We look for the strain along a shortest lattice vector under uniaxial stress at which In6TeS5 (single layer) has a band gap of 1.955 eV, within 0.009 eV, using PBE calculations in Quantum ESPRESSO 7.5. Before these calculations, the crystal structures had been relaxed with PBEsol. Calculations are available only at the following settings: -1.5, -0.75, 0, +0.75 and +1.5 %.

Starting at +1.5 %, the run gives 1.815 eV. Starting at an extreme setting gave a value below the target. The remaining candidates therefore all lie on one side, and 0 % is tried next. The result is 1.919 eV. The last two runs, joined by a straight line, point to about -0.52 %. The run at -0.75 %, the nearest setting, gives 1.961 eV. That falls within the tolerance, which ends the search. It took three runs in total.

The runs described above are gathered here, with the earliest first.

| strain (%) | band gap (eV) |
|---|---|
| 1.5 | 1.815 |
| 0 | 1.919 |
| -0.75 | 1.961 |